Using VASP 6.6.1 with AM05, we search for the biaxial strain in the (110) plane at which TeSe2 (P4_32_12) has a band gap of 0.42 eV, to within 0.01 eV. Structural relaxation was done in a separate step with PBE, ahead of these calculations. Runs can be done at -1, 0, +1 and +2 %, but not at any setting in between or beyond.

Our starting point is 0 %, which gives 0.50 eV. That is too high, and one run does not show which way to go, so a second run is made at -1 %. It gives 0.42 eV. That meets the target of 0.42 eV. The search is complete after two runs.